Using LDA in CP2K 2026.2, we searched for the strain along [0001] under uniaxial stress giving a mean nearest-neighbour distance of 2.597 Å for GeSn (wurtzite), to within 0.001 Å. The search was limited to the settings for which runs were possible, namely -2.4, -1.2, 0, +1.2 and +2.4 %.

We started at 0 %, which gave 2.601 Å. So far the value had been too high. As stretching a crystal usually moves its atoms apart, the search continued at -1.2 %, where the result was 2.598 Å. The value was within the tolerance, which ended the search.